At which strain along [0001] under uniaxial stress does the density of TiTa2C3 (P-3m1) reach 11.53 g/cm³, within 0.01 g/cm³? This is answered by calculations with PBE in VASP. Runs can be carried out at -3.6, -2.4, -1.2 and 0 %, and at no other setting.

The first run, at 0 %, gives 11.31 g/cm³.

So far the value is too low. It is known that stretching a crystal usually lowers its density. The search therefore moves to −1.2 %, with the result 11.38 g/cm³.

A straight line through the last two points puts the target near −3.8 %. We run at −3.6 %, the nearest available setting, and obtain 11.53 g/cm³.

Since this value is within the tolerance, no further run is needed. In total, the search took three runs.